Matching a required formation energy within a set of crystals that contain iron

Calculations with PBEsol in GPAW are used to find which of 15 crystals that contain iron has a formation energy of -1.7143 eV/atom, within 0.0800 eV/atom. They are made for one candidate at a time. For each candidate, the mean nearest-neighbour distance is already known from previous calculations, and the table below gathers them.

```
candidate	mean nearest-neighbour distance (Å)
LiZnFe2As2 (P4mm)	2.396
Fe2GeSn (P-6m2)	2.515
Fe2NiPt (P4/mmm)	2.574
Ti2FeS4 (spinel)	2.261
FeCoB2 (Pmn2_1)	1.954
FeMoB (P-62m)	2.221
La2TiFeO6 (P4/mmm)	2.063
VFeO4 (Cmmm)	1.877
Fe2Co3Pt3 (P-4m2)	2.574
MnFeCo3Ni3 (R-3m)	2.463
KLaFeBiO6 (F-43m)	2.098
FeNiB2 (Pmn2_1)	1.961
Fe2Pb (P6_3/mmc)	2.598
FeCu7 (Fm-3m)	2.535
MnFe2Si (Heusler)	2.400
```

In earlier results for crystals that contain iron, the crystals whose mean nearest-neighbour distance is larger mostly have a formation energy that is higher. This trend guides the choice.

1. The first candidate is Fe2Co3Pt3, whose formation energy comes out as -0.1084 eV/atom.
2. To bring the value down, we move to a smaller mean nearest-neighbour distance and take KLaFeBiO6, at 2.098 Å. The calculation gives -1.7290 eV/atom.

The search ends with KLaFeBiO6, whose value of -1.7290 eV/atom is close enough to -1.7143 eV/atom. It took two runs.